In this example, the pressure is sought at which the minimum direct gap of Rb2TaNbO6 (Pmm2) reaches 4.19 eV, within 0.06 eV. The question is answered by calculations with HSE06@PBE in GPAW. The crystal structures used here had been relaxed beforehand with a different method, r2SCAN. It should be kept in mind that runs are possible at 0, 5, 10 and 20 GPa and at no other settings.

A value of 4.32 eV is found in the first run, which is made at 0 GPa. A value that is too high was found at the first setting, which lies at the edge of the available range. All remaining candidates are on one side of it. 10 GPa is therefore chosen, and the result is 3.83 eV. By a linear estimate through the last two points, about 2.7 GPa would be needed. The run is therefore made at 5 GPa, the nearest available setting, and gives 4.01 eV. No available setting gives a result within the tolerance. The target, 4.19 eV, falls between the results of 0 GPa and 5 GPa, which are adjacent settings. Of these, 0 GPa comes closest, with 4.32 eV. If a straight line is drawn between the two results, it meets the target at roughly 2.1 GPa.